CdZnS2 (P3m1): adjusting biaxial strain in the (0001) plane to reach a given density

The question is which biaxial strain in the (0001) plane gives CdZnS2 (P3m1) a density of 4.64 g/cm³, allowing a deviation of 0.01 g/cm³. I answer it with VASP, at the PBEsol level. The available settings are limited to -2, -1, 0, +1 and +2 %. No other settings can be run.

Beginning with 0 %, I get 4.58 g/cm³. With the value too low at this point, I use the fact that stretching a crystal usually lowers its density. Accordingly I run -2 % next, which gives 4.70 g/cm³. Drawing a straight line through the two latest results, I expect the target at roughly -1.0 %. The nearest setting I can use is -1 %. It gives 4.64 g/cm³. This is within the tolerance, so I stop here.